**Matching a wanted formation energy among crystals of space group Immm**

The task is to find, among 8 crystals of space group Immm, a crystal whose formation energy is −0.4673 eV/atom to within 0.0200 eV/atom. Each candidate is calculated in turn with r2SCAN, using the unnamed code.

Before starting, we gather the volume per atom of each candidate from earlier calculations in the following table.

```
candidate  volume per atom (Å³)
Li9Sb2As                   16.5
Ti3VS8                     19.2
Pd2Mo                      14.8
Li9BiSb2                   17.9
Li9SbAs2                   15.4
TiV3S8                     17.9
TiPd2                      15.2
NbPd2                      15.6
```

For crystals of space group Immm, earlier results suggest that a larger volume per atom mostly goes with a lower formation energy. This trend helps us decide which candidate to try next.

We begin the search with Ti3VS8, obtaining a formation energy of −1.2770 eV/atom. Since we are below the target, the next candidate should have a smaller volume per atom. We choose NbPd2, whose volume per atom is 15.6 Å³, and get −0.4439 eV/atom. Because the value is above the target, we look for a larger volume per atom and take Li9Sb2As (16.5 Å³). Its result is −0.7480 eV/atom. At this point the search comes to an end without finding the crystal it was meant to find. What we have learned so far, together with the guiding rule, narrows the expected volume per atom to the range from 15.6 Å³ to 16.5 Å³, but no candidate left untried has a value in that range. Of all the crystals computed, NbPd2 came closest, with −0.4439 eV/atom.